The question is which pressure gives Si4Ge2PbC3 (R3m) a volume per atom of 14.155 Å³, within a tolerance of 0.060 Å³. Each step is a calculation with rev-vdW-DF2, carried out in VASP 6.6.1. Because runs can only be performed at 0, 2, 4, 6 and 8 GPa, the question comes down to choosing among these settings.

The first run, at 4 GPa, gives 14.647 Å³.

It is known that pressure lowers the volume per atom. Since the value found so far is too high, the search shifts accordingly to 6 GPa, where the result is 14.401 Å³.

On a linear estimate, the target lies at about 8.0 GPa. The nearest setting that can be used is 8 GPa, and it gives 14.189 Å³.

This result is close enough to the target of 14.155 Å³, and the search stops.

Here is the full set of runs, in the order in which they were performed.

<table>
<tr><th>pressure (GPa)</th><th>volume per atom (Å³)</th></tr>
<tr><td>4</td><td>14.647</td></tr>
<tr><td>6</td><td>14.401</td></tr>
<tr><td>8</td><td>14.189</td></tr>
</table>